My question here is which of 11 crystals that contain aluminium reaches an effective electron mass of 0.35 mₑ, with a tolerance of 0.01 mₑ. I answered it by calculating candidates one after another with LAK in VASP 6.6.1. I did not relax the structures with the method used for the properties but beforehand, with r2SCAN.

Earlier calculations provide the band gap of every candidate, and I collect them here.

| candidate | structure | band gap (eV) |
|---|---|---|
| AlGa2BSb4 | Cm | 0.32 |
| AlGaIn2S6 | P-6m2 | 1.17 |
| LaYAl2O6 | P2_1/c | 4.16 |
| Al5InP6 | P3m1 | 2.04 |
| Al7GaP8 | Pm | 2.47 |
| Al3In2B3N8 | Pm | 2.69 |
| Al5GaN6 | Amm2 | 3.89 |
| AlPO4 | P3_121 | 6.38 |
| ScAlCdTe4 | I-4 | 1.61 |
| AlGaBN3 | P3m1 | 3.83 |
| AlGaIn3P5 | Imm2 | 2.06 |

My choice is guided by earlier results for crystals that contain aluminium, in which those with a larger band gap mostly also show a larger effective electron mass. The first candidate is AlGaIn3P5, with an effective electron mass of 0.19 mₑ. Since the value falls short of the target, the next candidate should have a larger band gap. I chose LaYAl2O6 (4.16 eV) and obtained 0.53 mₑ. A straight line through the last two results puts the target at a band gap of about 3.05 eV. Of the remaining candidates, Al3In2B3N8 comes nearest, at 2.69 eV, and it gives 0.35 mₑ. This is the crystal I was looking for, so the search ends here, after three runs.